Which biaxial strain in the (001) plane gives ZrHfTi2O8 (I-4) a volume per atom of 10.969 Å³? A result within 0.010 Å³ counts as a hit. Runs are made with PBE in VASP. Settings in between cannot be run. The allowed settings are 0, +0.5, +1 and +1.5 %.

The first run is at +1 %. It gives 11.035 Å³. Our value is too high. It is known that stretching a crystal usually gives it more volume. This points to +0.5 % as the next setting. With +0.5 %, the value is 10.968 Å³. The tolerance is met. The search took two runs in total. An interpolation between the runs puts exactly 10.969 Å³ at about +0.507 %.